We have 13 crystals of space group R3, and we want the one whose band gap comes to 1.783 eV, give or take 0.200 eV. Each candidate gets its own PBE calculation in CP2K. Before any of this, the structures had already been relaxed with PBEsol.

We don't have to calculate the mean atomic mass. It is already known for all candidates:

```
candidate	mean atomic mass (u)
VAl2BiO6	40.99
Sc3GaO6	30.06
Sc3AlO6	25.78
Y3AlO6	38.97
Zr3TeSe3S2	78.03
LaScAlGaO6	37.66
FePt3Si4	94.18
Sn3TeSe3S2	87.20
Sc3InO6	34.57
FeCo3Si4	43.12
Zn3SeS2	56.54
LiHf2BiO6	66.89
ZnCdGe2O6	41.90
```

To choose the next candidate, we lean on earlier results for crystals of space group R3, which show that those with a higher mean atomic mass mostly have a smaller band gap. We start with FePt3Si4, and its band gap comes out as 0.000 eV. With the value below the target, Zr3TeSe3S2 is tried next for its lower mean atomic mass of 78.03 u. The result is 0.203 eV. As the result falls short of the target, Zn3SeS2, with a lower mean atomic mass of 56.54 u, is calculated next and gives 1.814 eV. This is the one, so we stop the search here.